I wanted to find the biaxial strain in the (0001) plane at which Cd2AsCl (R3m) has a mean nearest-neighbour distance of 2.608 Å, give or take 0.001 Å, and used PBEsol in GPAW to get there. Runs are only possible at 0, +0.8, +1.6 and +2.4 %, so I'll stick to those.

First I tried 0 %. That gives 2.594 Å. The result so far is too low, and stretching a crystal usually moves its atoms apart. That points to +1.6 %, and the run there gave 2.608 Å. This is close enough to 2.608 Å, so no further runs were needed.